Target: a uniaxial stress of -0.668 GPa for CoCu2Ag (Pmm2), within 0.100 GPa. Parameter: strain along [001] under uniaxial stress. Method: EAM in LAMMPS 22 Jul 2025. Runs are limited to -1.6, -0.8, +0.8 and +1.6 %.

Run 1 at +1.6 % gives 1.309 GPa.
More stretching needs more tensile stress, and the value so far is too high. The next run accordingly uses +0.8 % and yields 0.651 GPa.
The linear estimate is -0.80 %. The next run is therefore at -0.8 %, and it gives -0.640 GPa.
This meets the target of -0.668 GPa within the tolerance, and the search stops here.